To find the biaxial strain in the (0001) plane that brings the volume per atom of BN (P6_3/mmc) to 8.631 Å³ within 0.030 Å³, a series of optB88-vdW calculations was run in VASP. Calculations are, however, available only at -3, -2, -1 and 0 %, so the answer must be drawn from these settings alone.

The calculation at -1 % returns 8.817 Å³. -3 % is the setting taken next. The reasoning is straightforward: the value is at present too high, and stretching a crystal usually gives it more volume. At -3 % the calculation gives 8.435 Å³. Drawing a straight line through the two most recent results, one expects the target at roughly -2.0 %. At -2 %, the nearest available setting, the value is 8.625 Å³. After three runs, the setting -2 % yields 8.625 Å³, which satisfies the target of 8.631 Å³.

The runs described above are listed in the table below, in the order in which they were carried out.

```
strain (%)	volume per atom (Å³)
-1	8.817
-3	8.435
-2	8.625
```